Which of 13 point defects in crystals that contain silicon has a substitution energy of 3.452 eV, to within 0.200 eV? Each candidate is calculated in turn with PBEsol in the unnamed code.

For reference, the table below lists the change in volume per atom of every candidate from previous calculations.

| candidate | crystal structure | defect | change in volume (%) |
|---|---|---|---|
| Ti5Si3 | P6_3/mcm | Hf-doped, cell of 48 atoms | 0.92 |
| VW2Si3Ge3 | Cm | Al-doped, cell of 27 atoms | 0.67 |
| WSiGe | I4mm | Al-doped, cell of 27 atoms | 0.50 |
| YScSiO5 | C2 | Cl-doped, cell of 32 atoms | 2.06 |
| Ti6AlSiC4 | P-6m2 | O-doped, cell of 48 atoms | -0.48 |
| TiTaSi4 | F222 | Ni-doped, cell of 36 atoms | -0.04 |
| CdSiP2 | I-42d | Ga-doped, cell of 32 atoms | 0.78 |
| MgCu2SiSe4 | Pmn2_1 | Cl-doped, cell of 32 atoms | 0.89 |
| Zr3Ti3SiGe2 | P-62m | Bi-doped, cell of 54 atoms | 1.09 |
| TiNbSi4 | F222 | Mn-doped, cell of 36 atoms | -1.10 |
| SiGeSn2O8 | Imm2 | Al-doped, cell of 48 atoms | -1.74 |
| HfCoNiSi2 | I-4m2 | Cu-doped, cell of 25 atoms | -0.19 |
| ZnSi2SnO7 | C2 | Ge-doped, cell of 33 atoms | 1.41 |

Earlier results for point defects in crystals that contain silicon show that those with a larger change in volume per atom mostly have a higher substitution energy, which guides the choice of candidate.

1. The first candidate is Al-doped VW2Si3Ge3, with a substitution energy of 0.335 eV.
2. Since this lies below the target, the next candidate is Cl-doped YScSiO5, with a larger change in volume per atom of 2.06 %. It gives 5.607 eV.
3. The last two results, joined by a straight line, reach the target at a change in volume per atom of approximately 1.49 %. The next candidate is therefore Ge-doped ZnSi2SnO7 (1.41 %), giving 3.456 eV.

This is the crystal being sought, so the search ends here.